Pressure and the density of AlGaIn2S6 (P-6m2)

We seek the pressure for which the calculated density of AlGaIn2S6 (P-6m2) equals 4.181 g/cm³ within 0.005 g/cm³. All runs use r2SCAN in the unnamed plane-wave code. The admissible settings are 0, 0.5, 1, 1.5 and 2 GPa, and no values between them are computed.

A first calculation at 2 GPa gives 4.213 g/cm³. Result so far: too high. Physical basis for the next step: pressure raises the density. Next setting: 1.5 GPa, giving 4.191 g/cm³. Continuing in the same direction, the next run is at 0.5 GPa, giving 4.144 g/cm³. The target lies between the results at 0.5 GPa and 1.5 GPa, so the next run is at 1 GPa, between the two. It gives 4.168 g/cm³. Results for the neighbouring settings 1 GPa and 1.5 GPa enclose the target of 4.181 g/cm³, but no available setting lies within the tolerance. The best result is that of 1.5 GPa: 4.191 g/cm³. A linear estimate places the target at about 1.28 GPa.